# Data for films with (110) faces that contain cobalt: locating a given net spin moment per atom

The aim is to find which of 9 films with (110) faces that contain cobalt has a net spin moment per atom of 2.17 μB, to within 0.02 μB. The net spin moment per atom is calculated with WC in GPAW 26.7.0, one candidate at a time. The geometries were taken from an earlier relaxation with PBEsol.

Values of the density of states near the Fermi level for all candidates, obtained in earlier calculations, are collected in the table below.

```
candidate       crystal structure                     film  DOS within 0.2 eV of the Fermi level (states/eV per atom)
FeCo2Pt(110)                    –   8 Å, Pt at the surface                                                      1.096
Fe5Co3Ru2(110)                  –  10 Å, Ru at the surface                                                      1.056
FeCo2Ru(110)                    –   8 Å, Ru at the surface                                                      1.042
Co(110)                       fcc                    8.6 Å                                                      1.117
MnCo3(110)                 P4/mmm                    3.9 Å                                                      0.878
MnFeCo2(110)                    –   8 Å, Mn at the surface                                                      0.808
AlCoCu(110)          half-Heusler                    3.9 Å                                                      0.977
FeCo(110)                       –  10 Å, Co at the surface                                                      0.687
MnCoNiPd(110)                Pmm2                    8.5 Å                                                      0.980
```

The choice is guided by earlier results for films with (110) faces that contain cobalt: within that group, those with a higher density of states near the Fermi level mostly show a smaller net spin moment per atom.

1. The search starts with AlCoCu(110), which gives 0.27 μB.
2. This is too low, so the next candidate has a lower density of states near the Fermi level: FeCo(110), with 0.687 states/eV per atom. It gives 2.22 μB.
3. The result is above the target, which points to a crystal with a higher density of states near the Fermi level. MnFeCo2(110), whose density of states near the Fermi level is 0.808 states/eV per atom, gives 2.28 μB.
4. The value for MnFeCo2(110) departs from the target, contrary to expectation from its density of states near the Fermi level. Other factors play a part, and the search proceeds. Since the result exceeds the target, MnCo3(110) is chosen next for its higher density of states near the Fermi level of 0.878 states/eV per atom. Its value is 2.17 μB.

This is the crystal sought, as its value is close enough to 2.17 μB.